We seek the biaxial strain in its plane at which GaTe (single layer) has an electron affinity of 3.88 eV (tolerance 0.01 eV). The electron affinity is calculated with PBEsol, using CP2K. Only -1, 0, +1 and +2 % may be used as settings for the runs.

The first run, at +2 %, gives 3.96 eV. The first run, at the outermost setting, gave a value that is too high. With that, the search can only move in one direction. Next comes +1 %, with a result of 3.92 eV. A straight line through the last two runs reaches the target at about 0.0 %. The nearest available setting is 0 %, which gives 3.88 eV. That is close enough to the target, so we stop here.